Adjusting strain along [11-20] under uniaxial stress to reach a set density for WSeS (P3m1)

Task: find the strain along [11-20] under uniaxial stress at which the density of WSeS (P3m1) reaches 8.43 g/cm³, within 0.01 g/cm³. Calculations use PET-MAD-S 1.6+D3(BJ) in UPET. Runs can only be made at the following settings: -1.5, -0.75, 0, +0.75 and +1.5 %.

Starting at 0 %, the result is 8.47 g/cm³.

The result so far is too high, and stretching a crystal usually lowers its density. On that basis the search continues with +0.75 %, which returns 8.43 g/cm³. This agrees with the target within tolerance, which ends the search.